# Picking out one of the crystals that contain arsenic by its band gap

Which of these 9 crystals that contain arsenic has a band gap of 1.0 eV, within 0.1 eV? I calculated the band gap one candidate at a time with HSE06 in VASP 6.6.1. These runs start from structures that PBE had already relaxed. For reference, the mean atomic mass of each candidate, known beforehand:

| candidate | structure | mean atomic mass (u) |
|---|---|---|
| Al3As2P | Cmc2_1 | 43.63 |
| Na2Ca2SbAs | Pmm2 | 53.80 |
| GaIn3SbAs3 | R3m | 95.09 |
| Al3InAs2P2 | Pm | 50.94 |
| Al2In3Sb2As3 | R3m | 86.67 |
| AlIn3As2P2 | Pm | 72.90 |
| KZn4AsO3 | P-6m2 | 47.06 |
| Cu6Hg3As4S12 | R3 | 66.70 |
| In4SbAsP2 | P-4m2 | 89.74 |

Guide for the choice: in earlier results for crystals that contain arsenic, those with a higher mean atomic mass mostly have a smaller band gap.

First candidate: Al3InAs2P2. Its band gap comes out at 1.8 eV. The result is above the target, so the next candidate should have a higher mean atomic mass. Cu6Hg3As4S12 has 66.70 u and comes out at 1.2 eV. The last two results, joined by a straight line, point to a mean atomic mass of about 71.95 u. Among the candidates left, AlIn3As2P2 is nearest, with 72.90 u, and gives 1.0 eV. So this crystal is the one, and no further candidates need checking.